Which of 12 crystals of space group P3m1 has a longitudinal speed of sound of 3.45 km/s, within 0.20 km/s? We calculate the longitudinal speed of sound one candidate at a time with PBEsol in VASP. We start from the mean nearest-neighbour distance of each candidate, known from earlier calculations:

```json
[
  {"candidate": "GaBSbP", "mean nearest-neighbour distance (Å)": 2.15},
  {"candidate": "Mg6TeSe3S2", "mean nearest-neighbour distance (Å)": 2.53},
  {"candidate": "In3SbPN", "mean nearest-neighbour distance (Å)": 2.40},
  {"candidate": "MgCdTe2", "mean nearest-neighbour distance (Å)": 2.80},
  {"candidate": "ZnBeCdSe3", "mean nearest-neighbour distance (Å)": 2.36},
  {"candidate": "Al4Ga2As5P", "mean nearest-neighbour distance (Å)": 2.43},
  {"candidate": "AlGeP", "mean nearest-neighbour distance (Å)": 2.38},
  {"candidate": "Mg2HgS3", "mean nearest-neighbour distance (Å)": 2.46},
  {"candidate": "NaLi5Bi2", "mean nearest-neighbour distance (Å)": 2.82},
  {"candidate": "AlB2Sb2As", "mean nearest-neighbour distance (Å)": 2.24},
  {"candidate": "TaNb2CN2", "mean nearest-neighbour distance (Å)": 2.21},
  {"candidate": "Mg4TiSiO8", "mean nearest-neighbour distance (Å)": 1.82}
]
```

Earlier results for crystals of space group P3m1 show that those with a larger mean nearest-neighbour distance mostly have a lower longitudinal speed of sound. We use this to guide the choice.

The first candidate is Mg2HgS3, with a longitudinal speed of sound of 4.47 km/s.

That result is too high, so a crystal with a larger mean nearest-neighbour distance comes next: Mg6TeSe3S2, whose mean nearest-neighbour distance is 2.53 Å. It gives 4.71 km/s.

Contrary to the rule of thumb, Mg6TeSe3S2 takes us further from the target. The mean nearest-neighbour distance is clearly not the only factor, and we continue. Going to a larger mean nearest-neighbour distance because the value is too high: MgCdTe2, mean nearest-neighbour distance 2.80 Å, result 3.39 km/s.

The value is within the tolerance, so the search ends with this crystal after three runs.